**Finding the biaxial strain in the (001) plane that gives Al2Ru (Fddd) the wanted volume per atom**

At what biaxial strain in the (001) plane does the volume per atom of Al2Ru (Fddd) come to 13.294 Å³ (within 0.040 Å³)? To find out, we ran PBEsol calculations in the unnamed code. Only a fixed set of settings is available for runs, namely -2, -1, 0, +1 and +2 %.

The first run, at +1 %, gives 13.907 Å³. So far the result is too high. The physics helps here: stretching a crystal usually gives it more volume. Following that, we go to 0 %, which gives 13.701 Å³. The last two runs, joined by a straight line, point to about -2.0 %. So we take -2 %, the closest available setting, which gives 13.295 Å³. The target of 13.294 Å³ is met within the tolerance, and the search ends here.